We determine the biaxial strain in the (0001) plane at which the volume per atom of Cu (hcp) reaches 11.465 Å³, within 0.020 Å³, using PBE+D3(BJ) calculations in Quantum ESPRESSO 7.5. Calculations are available only at -1.6, -0.8, 0, +0.8 and +1.6 %.

At 0 %, the first calculation yields 11.338 Å³.

The value so far is too low. Since stretching a crystal usually gives it more volume, the next run used +0.8 %, which gave 11.451 Å³. The target of 11.465 Å³ is thus met within the tolerance, and the search stops here.